The aim is a lattice parameter a of 4.064 Å for BaSi2 (P6/mmm), within 0.002 Å, and the pressure needed for it is determined by calculation (PBEsol, the unnamed code). For this question, results can be obtained at 0, 0.5, 1, 1.5 and 2 GPa only.

A first run was made at 2 GPa, giving 4.056 Å. With the value so far being too low, the search is moved towards 1.5 GPa, because pressure usually shortens the lattice parameters. This run gives 4.063 Å. The result lies within the tolerance of the target, and no further runs are made. In total, two runs were required.